We look for the pressure that brings the volume per atom of LiCuCl2 (R-3m) to 14.707 Å³ within 0.100 Å³, using PW91 in GPAW 26.7.0. The set of possible settings consists of 0, 3, 6, 9 and 12 GPa and nothing in between.

At 0 GPa, the first calculation yields 17.082 Å³. We know that pressure lowers the volume per atom. With the current value too high, this points to 3 GPa, which yields 16.091 Å³. Through the last two results, a straight line hits the target near 7.2 GPa. At 6 GPa, the nearest setting we can use, we get 15.350 Å³. The linear estimate from the last two runs points to about 8.6 GPa. We run at 9 GPa, the closest available setting, and obtain 14.757 Å³. With this run the target 14.707 Å³ is met within the tolerance. The search is complete after four runs.

Below, the runs appear in the order in which we perform them.

<table>
<tr><th>pressure (GPa)</th><th>volume per atom (Å³)</th></tr>
<tr><td>0</td><td>17.082</td></tr>
<tr><td>3</td><td>16.091</td></tr>
<tr><td>6</td><td>15.350</td></tr>
<tr><td>9</td><td>14.757</td></tr>
</table>